### Finding the pressure at which CaCuO2 (P4/mmm) reaches a target mean nearest-neighbour distance

To find the pressure that gives CaCuO2 (P4/mmm) a mean nearest-neighbour distance of 2.029 Å (within 0.003 Å), I ran a series of PBE+D3 calculations in Quantum ESPRESSO 7.5. Only the following settings can be run: 0, 5, 10 and 20 GPa.

Starting at 0 GPa, the calculation gives 2.067 Å. The value so far is too high. Since pressure usually brings the atoms closer together, the next setting to try is 5 GPa, which gives 2.046 Å.

From a straight line through the two most recent results, the target should be at about 9.0 GPa. The run at 10 GPa, as close as possible to that, gives 2.029 Å. This result is close enough to 2.029 Å, and the search ends after three runs.